The target is a minimum direct gap of 0.4 eV, with a tolerance of 0.1 eV, among 8 crystals that contain antimony. Each candidate is calculated separately with r2SCAN in VASP. The crystal structures were relaxed with PBE beforehand, and these calculations use those geometries.

The table below gives the known mean atomic mass of each candidate.

| candidate | structure | mean atomic mass (u) |
|---|---|---|
| Al4SbAs3 | P-43m | 56.8 |
| Ga7Sb3As3P | P1 | 79.2 |
| AlGa3Sb2P6 | P1 | 55.5 |
| TaSbO5 | P2/m | 54.7 |
| Cs4BiSbCl12 | P-3m1 | 71.5 |
| Na3Li3Sb2 | P3m1 | 41.7 |
| Al3SbAsP | Cm | 51.4 |
| AlIn2Sb2As | Imm2 | 95.8 |

The choice follows a trend seen in earlier results for crystals that contain antimony: those with a higher mean atomic mass mostly have a smaller minimum direct gap. The search begins with AlIn2Sb2As, which gives 0.2 eV. That is too low, so the next pick has a lower mean atomic mass: Ga7Sb3As3P, with 79.2 u. It gives 0.5 eV. The value is acceptably close to 0.4 eV, which makes this crystal the answer.